Target: net spin moment per atom of 0.282 μB, tolerance 0.020 μB. Candidates: 11 crystals that contain copper. Method: LDA. Program: Quantum ESPRESSO 7.5. Calculations are made one candidate at a time. The crystal structures were relaxed beforehand with PBEsol. Values of density of states near the Fermi level for all candidates are available from earlier calculations and are given in the table.

```
candidate  structure  DOS within 0.2 eV of the Fermi level (states/eV per atom)
CoCuAgSn       F-43m                                                      0.714
MgCuO2        Pmn2_1                                                      0.701
Al2Co3Cu3       Amm2                                                      0.931
CoNi2Cu        P-6m2                                                      1.153
CoCu         WC type                                                      1.119
CoNi2Cu         P3m1                                                      1.144
CoCu3           R-3m                                                      0.697
CdCuSn2O6         R3                                                      0.349
ZnCuF4          Cmmm                                                      0.449
CoCuRu2         Pmm2                                                      1.200
CoNi2Cu        I-4m2                                                      1.110
```

Selection rule, valid for crystals that contain copper: a higher density of states near the Fermi level mostly indicates a larger net spin moment per atom, according to earlier results. The first candidate is CoCuAgSn. Its net spin moment per atom is 0.097 μB. To raise the result, Al2Co3Cu3 is chosen, whose density of states near the Fermi level is higher (0.931 states/eV per atom). Its value is 0.277 μB. This crystal is the one sought, and the search ends.